Crystals that contain lead with a prescribed volume per atom

Among 10 crystals that contain lead, the one sought has a volume per atom of 20.52 Å³, allowing 0.70 Å³. Its volume per atom is obtained candidate by candidate with PBE in VASP. The mean atomic mass of each candidate is already known:

| candidate | structure | mean atomic mass (u) |
|---|---|---|
| PbB2 | I4/mmm | 76.3 |
| SnPbO2 | Pmma | 89.5 |
| PbTe2 | C2/m | 154.1 |
| PbSe | I4mm | 143.1 |
| Ti2Re2Pb | I4/mmm | 135.1 |
| Pb2Bi | rutile | 207.8 |
| Fe3PbO4 | P4/mmm | 54.8 |
| WPb | rock salt | 195.5 |
| LuPbSe3Br | P3m1 | 116.5 |
| Pb5B4O11 | P1 | 62.8 |

Within crystals that contain lead, earlier results link a higher mean atomic mass to a larger volume per atom in most cases, which guides the choice of candidates.

A first calculation, for LuPbSe3Br, yields 29.11 Å³.

Since the result exceeds the target, Pb5B4O11 follows, its mean atomic mass being lower at 62.8 u. The result is 16.45 Å³.

On a straight line through the previous two results, the target falls at a mean atomic mass of about 80.1 u. Next is PbB2 (76.3 u), giving 16.77 Å³.

Since the result falls short of the target, SnPbO2 follows, its mean atomic mass being higher at 89.5 u. The result is 20.84 Å³.

The search ends here, since this crystal meets the target of 20.52 Å³.